Using PBE in GPAW 26.7.0, we will search for the biaxial strain in the (0001) plane at which the volume per atom of ScTaC2 (R-3m) comes to 12.00 Å³, allowing a deviation of 0.02 Å³. Keep in mind that runs can only be done at the following settings: -0.8, 0, +0.8 and +1.6 %.

Our first try is at 0 %, and it gives 11.74 Å³. So far the value is too low. Since stretching a crystal usually gives it more volume, the next setting should lie on the side this points to, so we try +0.8 %. It gives 11.87 Å³. Next, we draw a straight line through the last two points. It meets the target near +1.60 %, so we run at +1.6 %, the closest setting, and get 12.01 Å³. This result is close enough to the target of 12.00 Å³, and the search stops here after three runs.